To find the biaxial strain in the (0001) plane at which Si3Ge2Sn (P3m1) attains a volume per atom of 25.31 Å³, within 0.07 Å³, we performed a series of PET-OMat-S calculations with UPET. Since runs are possible only at 0, +1.2, +2.4 and +3.6 %, the answer is restricted to these values.

The search started from 0 %, which gives a value of 23.91 Å³. It is known that stretching a crystal usually gives it more volume. As the current result was too low, this pointed to +1.2 % as the next setting, and the run there gave 24.36 Å³. Drawing a straight line through the last two points suggests that the target is reached at roughly +3.7 %. At the nearest available setting, +3.6 %, the calculation yields 25.28 Å³. This value lies within the tolerance, so the search was complete after three runs.